Tuning the pressure of SrO (rock salt) by biaxial strain in the plane normal to [111]

At which biaxial strain in the plane normal to [111] does the pressure of SrO (rock salt) reach -1.73 GPa, within 0.20 GPa? PBE calculations in the unnamed code answer this. Calculations are available only at -2.5, -0.83, -0.42, +0.42, +0.83, +1.25, +1.67, +2.08 and +2.5 %.

The first run, at +2.08 %, gives -2.28 GPa.

The value so far is too low. Since stretching a crystal lowers the pressure in it, the next run uses +0.83 %, which gives -0.95 GPa.

Drawing a straight line through the last two runs puts the target near +1.56 %. The closest available setting is +1.67 %, which gives -1.85 GPa.

This value is close enough to -1.73 GPa, so no further runs are needed. Total: three runs.